The search determines the pressure at which the lattice parameter a of KNaO (half-Heusler) reaches 5.5269 Å to within 0.0300 Å, using PBE calculations in Quantum ESPRESSO 7.5. The computed data cover only the settings 0, 5, 10, 15 and 20 GPa.

The first run, at 0 GPa, gives 6.1058 Å. It is known that pressure usually shortens the lattice parameters. As the value obtained so far is too high, 10 GPa is chosen next and yields 5.7231 Å. A straight line through the last two runs reaches the target at about 15.1 GPa, and the nearest available setting, 15 GPa, gives 5.6085 Å. A linear estimate places the target at about 18.6 GPa. The run at the nearest setting, 20 GPa, yields 5.5161 Å. This is within the tolerance of the target, and the search ends.

A complete list of the runs, in the order made, follows.

| pressure (GPa) | a (Å) |
|---|---|
| 0 | 6.1058 |
| 10 | 5.7231 |
| 15 | 5.6085 |
| 20 | 5.5161 |